The aim was to find the biaxial strain in the (11-20) plane that brings the volume per atom of CoNiPd (P3m1) to 12.37 Å³, within 0.04 Å³. I calculated it with EAM in LAMMPS. I can only run the calculation at the following settings: -3, -1.5, 0, +1.5 and +3 %.

At 0 %, the first run gives 12.55 Å³. The current value is too high. From physics, stretching a crystal usually gives it more volume. The next setting is therefore -1.5 %, and there the value is 12.36 Å³.

I accepted this value, since it lies within the tolerance, and made no further runs. Interpolated between the runs, the value of exactly 12.37 Å³ lies at about -1.42 %.